### Finding the pressure at which ZnSnB4 (Pmmm) reaches a target volume per atom

Calculations with optB88-vdW in VASP are used to find the pressure at which the volume per atom of ZnSnB4 (Pmmm) equals 9.9 Å³ to within 0.1 Å³. Only the settings 0, 4, 8 and 16 GPa were available for the runs.

The first run, at 0 GPa, gives 11.0 Å³.

It is known that pressure lowers the volume per atom. With the present value too high, the next run therefore uses 8 GPa, which yields 10.4 Å³.

Drawing a straight line through the last two results puts the target at about 14.7 GPa, so the next run is at 16 GPa, the nearest setting available. It gives 9.9 Å³.

The tolerance is satisfied at this point, which concludes the search.